Which of the crystals of space group P3m1 has the effective hole mass I want?

Using PBE+D3(BJ) in CP2K 2026.2, I searched 11 crystals of space group P3m1 for an effective hole mass of 0.76 mₑ, within 0.02 mₑ, one calculation at a time.

I started from earlier calculations, which provide the band gap of every candidate, as listed below.

```
candidate      band gap (eV)
LaInTe3                 0.55
AlAgS2                  1.75
AlGa3In4Se6S2           0.52
Zn3SeS2                 1.49
Sn5Se2S8                0.65
GaInSeS                 0.54
Sn3Se2S4                0.76
GaIn3TeSe3              0.32
MgPb5Te3Se3             0.61
Al2SbAs                 0.33
ZnCdTe2                 0.78
```

Earlier results offer a useful hint for crystals of space group P3m1. Those with a larger band gap mostly also have a larger effective hole mass, so I chose with that in mind. First up is AlGa3In4Se6S2, with an effective hole mass of 0.22 mₑ. Since the value is too low, I chose Zn3SeS2, with a band gap of 1.49 eV, which is larger. The result is 0.32 mₑ. The result is below the target, so I picked AlAgS2, whose band gap is larger at 1.75 eV. It gives 0.75 mₑ. That value is what I was looking for, so the search ends with this crystal.